Here is how I found the biaxial strain in the (001) plane at which ZrTiPb2O6 (P4mm) has a density of 8.21 g/cm³, to within 0.01 g/cm³. All runs were done with PET-OMAD-S+D3(BJ) in UPET 0.3.1. I should add that I can only run the calculations at -0.8, 0, +0.8 and +1.6 % and at nothing in between.

At +1.6 %, the first calculation came out at 8.15 g/cm³. The value so far was too low, and since stretching a crystal usually lowers its density, the next setting had to lie on the side that corrects this. I chose +0.8 %, which gave 8.21 g/cm³. Since this lies within the tolerance, the search was complete after two runs.